Which of 8 crystals that contain nickel has an effective electron mass of 2.26 mₑ, within 0.06 mₑ? To answer this, we calculate the effective electron mass with PBE in SIESTA 5.4.2, one candidate at a time.

For each candidate, the band gap is known from earlier calculations:

| candidate | band gap (eV) |
|---|---|
| NiH2SeO5 (C2/c) | 1.10 |
| LiNiClO6 (P312) | 1.02 |
| TiNiGe (half-Heusler) | 0.66 |
| TiNiSi (half-Heusler) | 0.78 |
| Li2NiH4 (I4/mmm) | 0.31 |
| MgNiO2 (Fd-3m) | 1.14 |
| NiF2 (P4_2/mnm) | 1.23 |
| HfNiSi (half-Heusler) | 0.74 |

Among crystals that contain nickel, earlier results show a general pattern: where the band gap is larger, the effective electron mass is mostly larger as well. This helps guide the search.

We begin with TiNiGe. Its effective electron mass comes out as 0.96 mₑ.

As the value falls short of the target, a crystal with a larger band gap is chosen next. This is MgNiO2, at 1.14 eV, and the result is 1.24 mₑ.

Below the target: a larger band gap is needed, and NiF2, at 1.23 eV, gives 2.26 mₑ.

That is close enough to 2.26 mₑ, and the search ends with this crystal.